Selecting from crystals that contain cadmium by maximum zone-centre phonon frequency without LO shift

The task: find which of 13 crystals that contain cadmium reaches a maximum zone-centre phonon frequency without LO shift of 525.9 cm⁻¹, within 20.0 cm⁻¹, calculating one candidate at a time with r2SCAN in VASP. For each candidate, the mean nearest-neighbour distance is known from earlier calculations:

| candidate | structure | mean nearest-neighbour distance (Å) |
|---|---|---|
| Cd2TeSe | P3m1 | 2.706 |
| InCd3 | Cu3Au type | 3.177 |
| SmCd | CsCl type | 3.359 |
| Mg3Cd2O5 | R-3m | 2.170 |
| Hf2Cd | I4/mmm | 3.058 |
| HgCdTe2 | R3m | 2.842 |
| CdS | rock salt | 2.732 |
| BaCdAsF | P4/nmm | 2.721 |
| MgBeCd2Te4 | P3m1 | 2.683 |
| Be4CdSe3S2 | I-4m2 | 2.229 |
| CdNi3C | Pm-3m | 2.074 |
| CsKCdSe2 | P-4m2 | 3.037 |
| TiCdCu2Se4 | I-42m | 2.449 |

The choice is guided by earlier results for crystals that contain cadmium: where the mean nearest-neighbour distance is larger, values of maximum zone-centre phonon frequency without LO shift are mostly lower.

1. First comes InCd3, which gives 117.9 cm⁻¹.
2. Too low. Moving to a smaller mean nearest-neighbour distance, the next candidate is TiCdCu2Se4 (2.449 Å), which yields 325.6 cm⁻¹.
3. The value is too low, so CdNi3C is tried next for its smaller mean nearest-neighbour distance of 2.074 Å. It gives 531.3 cm⁻¹.

The search therefore ends here with the crystal sought.